At which pressure does the volume per atom of Ti8CN3 (P2/m) reach 11.90 Å³, within 0.03 Å³? Calculations with PBEsol in VASP 6.6.1 answer this. We are restricted to runs at 0, 3, 6, 9 and 12 GPa.

The search begins with a run at 9 GPa, which gives 11.77 Å³. The value so far is too low. Since pressure lowers the volume per atom, the next setting to try is 6 GPa, which gives 11.91 Å³. That result is close enough to 11.90 Å³, and the search stops after two runs. Interpolated between the runs, the value would equal 11.90 Å³ at about 6.21 GPa.